**Finding the shear strain between [001] and [100] that gives Al2GaAsP2 (Imm2) a chosen band gap**

The aim here is a band gap of 1.739 eV for Al2GaAsP2 (Imm2), to within 0.010 eV, by adjusting the shear strain between [001] and [100]. Each trial is a calculation with r2SCAN in VASP. It helps to keep in mind that the calculations cover just 0, +1.5, +3 and +4.5 %, and nothing beyond these settings.

The search opens at 0 %, with a result of 1.764 eV. The first run already used a setting at one end of the available range, and its result came out too high. That leaves only settings on one side to try, so the next run uses +3 %. It gives 1.660 eV. With the target caught between 0 % and +3 %, a run at +1.5 % comes next. The result is 1.733 eV. The target of 1.739 eV has now been reached closely enough, and the search finishes after three runs. The runs also allow an interpolated estimate: exactly 1.739 eV at about +1.21 %.

The following table gathers the runs from the account above, from first to last.

```
strain (%)  band gap (eV)
0                   1.764
3                   1.660
1.5                 1.733
```